**Finding the biaxial strain in the (100) plane that gives TaW (Cmmm) the wanted mean nearest-neighbour distance**

Which biaxial strain in the (100) plane gives TaW (Cmmm) a mean nearest-neighbour distance of 2.756 Å, within 0.001 Å? Calculations with PBEsol in VASP will tell us. Before guessing, remember that the setting can only be -3.6, -2.4, -1.2 and 0 %, because those are the runs we are able to do.

First we try 0 %, which gives 2.766 Å.

With the value too high, and given that stretching a crystal usually moves its atoms apart, the next setting to try is -2.4 %. It gives 2.746 Å.

A linear estimate from the last two runs points to about -1.2 %. Taking the nearest available setting, -1.2 %, we get 2.756 Å.

Here the result is inside the tolerance, and the search is done after three runs.